# Crystals of space group I-4: screening by electronic permittivity

Candidates are 14 crystals of space group I-4. Want electronic permittivity at 2.285, within 0.300. PBEsol in the unnamed plane-wave code, one at a time. Known from earlier runs: the band gap of each candidate. See the table.

| candidate | band gap (eV) |
|---|---|
| Li2BeSnS4 | 2.487 |
| Mg4BeSe5 | 2.648 |
| LiAl2AgS4 | 2.677 |
| AlCu2BSe4 | 1.379 |
| NaCdAgSiS4 | 1.442 |
| MgGa2GeN4 | 1.939 |
| AlAgSiTe4 | 0.925 |
| Li2GaInS4 | 2.529 |
| ZrHf2TiO8 | 3.453 |
| LiH2N | 3.263 |
| CsP4F13 | 4.548 |
| Sr2SiGeN4 | 3.396 |
| AlAg2BS4 | 2.008 |
| MgZnGaAgS4 | 1.778 |

We pick using a trend seen before in crystals of space group I-4. Those with a larger band gap mostly have a lower electronic permittivity. The trend is not assumed beyond crystals of space group I-4. Started with MgGa2GeN4. Got 5.652. Too high. Next comes ZrHf2TiO8, whose band gap is larger at 3.453 eV. Its result is 5.576. The value is too high. With a larger band gap of 4.548 eV, CsP4F13 is next and gives 2.124. The crystal we looked for is found. The search ends.